Setting the density of CoNiMoSi6 (I4mm) through adjustment of the biaxial strain in the (001) plane

This section determines, by PBE calculations in VASP 6.6.1, the biaxial strain in the (001) plane that brings the density of CoNiMoSi6 (I4mm) to 4.895 g/cm³ with a tolerance of 0.010 g/cm³. Calculations can be run only at the following settings: -1.5, 0, +1.5 and +3 %.

The search begins at 0 %, where the value is 5.050 g/cm³.

It is known that stretching a crystal usually lowers its density. With the present value too high, the search therefore moves to +1.5 %, which returns 4.974 g/cm³.

A straight line through the last two runs reaches the target at about +3.1 %. The nearest available setting is +3 %, which gives 4.894 g/cm³.

This falls within tolerance, so the search is complete after three runs.